The task is to find, among 10 crystals of four elements, a crystal with an effective hole mass of 1.62 mₑ give or take 0.08 mₑ. We work through the candidates one by one, using r2SCAN+rVV10 in VASP 6.6.1. The atomic positions and cell shapes were relaxed in advance, using PBEsol. Earlier calculations give us a starting point: the band gap of each candidate, shown in the table below.

| candidate | structure | band gap (eV) |
|---|---|---|
| Al2Ga2GeO8 | C2/m | 3.64 |
| LuGa2InO6 | P-3m1 | 2.51 |
| TiSnSe4O12 | P-1 | 3.04 |
| YAl2GaN4 | Cm | 2.60 |
| Y2Sc2AlN5 | R3m | 0.49 |
| YScAl2N4 | Pmm2 | 1.20 |
| LuScAl2O6 | P4/mmm | 2.17 |
| Mg2SiGeN4 | P2_1 | 4.02 |
| AlGa3AsP3 | Cm | 1.68 |
| AlInCu2Te4 | I-4 | 1.00 |

Earlier results show that, for crystals of four elements, the effective hole mass is mostly larger where the band gap is larger. This is the rule we use to pick candidates. The first candidate is Y2Sc2AlN5, and its effective hole mass comes out at 0.42 mₑ. That is too low, so next we take a crystal with a larger band gap: AlGa3AsP3, whose band gap is 1.68 eV. It gives 0.23 mₑ. The result for AlGa3AsP3 moved away from the target, against the rule of thumb, so band gap is not all that matters. The search goes on. We are too low, which points to a crystal with a larger band gap. With 3.04 eV, TiSnSe4O12 fits, and it gives 2.29 mₑ. Drawing a straight line through the last two results, we expect the target near a band gap of 2.60 eV. The closest remaining candidate is YAl2GaN4, at 2.60 eV, which gives 1.66 mₑ. With that, this crystal meets the target of 1.62 mₑ, and no further candidates need checking.